## Finding the strain along [010] under uniaxial stress that gives ZnSnAsP (Pmm2) the wanted transverse strain

For ZnSnAsP (Pmm2), we search for the strain along [010] under uniaxial stress that gives a transverse strain of −0.13 % within 0.02 %, calculating each setting with PET-OMat-S in UPET. Keep in mind that calculations are available only at -1, -0.5, +0.5 and +1 %, so the answer has to be one of these settings.

The calculation at +1 % comes out at −0.26 %.

So far the result is too low. Recall that a crystal that is stretched in one direction usually shrinks across it. Following that, we try +0.5 % next and obtain −0.14 %. The result lies within the tolerance, and we are done.